Finding the share of Ag replaced by Cu that gives Ag (hcp) a chosen lattice parameter c

At which share of Ag replaced by Cu does the lattice parameter c of Ag (hcp) reach 4.76 Å, within 0.03 Å? SevenNet-0 calculations in SevenNet answer this. The set of possible settings consists of 0, 25, 50, 87.5 and 100 % and nothing in between.

The search begins at 100 %, which gives 4.17 Å. The run at the extreme setting returns a value below the target. This leaves settings on one side only, and the next candidate there is 50 %. It yields 4.47 Å. Through the last two results, a straight line hits the target near 2 %. At 0 %, the nearest setting we can use, we get 4.82 Å. The runs at 0 % and 50 % bracket the target. We try 25 % in between and obtain 4.65 Å. Neither 0 % nor 25 % gives a result within the tolerance, although the target 4.76 Å lies between them and no setting exists in between. The best available choice is 0 %, with 4.82 Å. A linear estimate puts the target near 9 %.